Task for In2Si2O7 (C2/m): tune the share of O replaced by N until the lattice parameter a hits 6.5600 Å, within 0.0020 Å. All runs use LDA in Quantum ESPRESSO 7.5. The only settings we can calculate are 0, 4.76, 7.14 and 14.29 %.

We start at 7.14 % and get 6.5841 Å.

That is too high, and one run does not show which way to go. A second run at 14.29 % gives 6.5952 Å.

The last change takes us further off. A run at 0 %, on the other side, yields 6.5599 Å.

The value is close enough to 6.5600 Å, so the search closes after three runs.